### Finding a crystal with a set minimum direct gap among crystals that contain oxygen

Which of these 14 crystals that contain oxygen has a minimum direct gap of 2.522 eV, to within 0.200 eV? We work through them one at a time with mBJ in VASP. The crystal structures were relaxed beforehand with r2SCAN, not with the method used for these values.

The candidates and their known mean atomic mass are listed in the table below.

```
candidate          structure  mean atomic mass (u)
HfSi2O6                 C222                    37
ZnGeO3                   R-3                    37
CoRh2O4               spinel                    47
Ba2ZrSnO6             P4/mmm                    58
Li8GeSnO8               Amm2                    21
NbPbNO2               P4/mmm                    69
CuBiSeO               P4/nmm                    92
TiSi3O8                 Immm                    22
GaBO3                   R-3c                    26
La2Y2Al2O9              P3m1                    44
KNbO3       cubic perovskite                    36
SrMoO4                I4_1/a                    41
Zn4AlGaO7           P6_3/mmc                    36
Si3GeO8                 Cmmm                    24
```

To pick candidates we lean on earlier results for crystals that contain oxygen: those with a higher mean atomic mass mostly have a smaller minimum direct gap.

First up is NbPbNO2, with a result of 0.390 eV.

The result is below the target. We move to a lower mean atomic mass and pick CoRh2O4 (47 u), which gives 2.444 eV.

This is close enough to the target of 2.522 eV, and the search ends with this crystal after two runs.